# Screening of films with (010) faces for a target ionisation energy

Target: an ionisation energy of 5.893 eV within 0.070 eV, among 10 films with (010) faces. Each candidate was calculated individually with HSE06 using VASP. All crystal structures were relaxed beforehand with PBE.

The band gap of each candidate, taken from earlier calculations, is listed below.

```
candidate        crystal structure                    film  band gap (eV)
AlGa2As2N(010)                Imm2                   3.8 Å          1.524
Ga2InSb3(010)                 Imm2                  20.2 Å          0.841
Mg2ZnCdO4(010)                  Cm                   6.7 Å          3.213
Na2LaLuS4(010)                C2/m                  10.1 Å          3.019
Si2TeC2O7(010)                   –  8 Å, Te at the surface          2.569
Ga3SbP2(010)                  Imm2                  12.2 Å          1.135
LaBO3(010)                  P2_1/m                   5.1 Å          5.246
HfPbS3(010)                   Pnma                   5.7 Å          2.601
AgBiS(010)                    Pnma                   4.4 Å          0.865
Na2Au2TeSe(010)               Amm2                   9.3 Å          2.854
```

Among films with (010) faces, a larger band gap has mostly gone with a higher ionisation energy in earlier results, and the selection was made accordingly.

The first candidate is Ga2InSb3(010), with an ionisation energy of 4.826 eV.

To raise the result, a candidate with a larger band gap was selected: HfPbS3(010), with 2.601 eV. It gives 6.375 eV.

Linear estimate: a band gap of about 2.053 eV. Nearest remaining candidate: Si2TeC2O7(010), with 2.569 eV. Result: 5.916 eV.

This crystal is the one sought, and the search ends after three runs.